## Finding the share of Si replaced by Sn that gives Si (P6_3/mmc) a chosen lattice parameter a

The question here is which share of Si replaced by Sn brings the lattice parameter a of Si (P6_3/mmc) to 3.83 Å, with a tolerance of 0.04 Å. The runs were done with PET-MAD-S 1.6 in UPET. Only the settings 0, 12.5, 50, 75 and 100 % are available for runs.

Starting at 100 %, we get 4.63 Å. An extreme setting was used first, and the result was too high. The remaining candidates all lie on one side of it. Next is 50 %, with a result of 4.25 Å. That moved toward the target but not far enough. The next run, at 12.5 %, gives 3.93 Å. A linear estimate from the last two runs puts the target near 1 %. We run at 0 %, the closest setting available, and get 3.83 Å. That is within the tolerance, which ends the search after four runs.